**Finding the pressure that sets the density of Sr (fcc)**

For Sr (fcc), the density should be 2.34 g/cm³, within 0.10 g/cm³. Which pressure gives this? PBE calculations in the unnamed plane-wave code are used to find out. The choice of setting is limited to -2, -1, 0, 0.3, 0.7, 1.5, 3, 7.5 and 10 GPa.

At 3 GPa, the first run gives 3.20 g/cm³. So far the value is too high. Since pressure raises the density, we move to 0 GPa. The result is 2.66 g/cm³. The last two runs give a straight line. It reaches the target at about -1.78 GPa. We run at -2 GPa, the nearest setting, and get 2.03 g/cm³. Draw a straight line through the last two results. It meets the target near -1.02 GPa. So the next run is at -1 GPa, which gives 2.40 g/cm³. That is close enough. The search took four runs.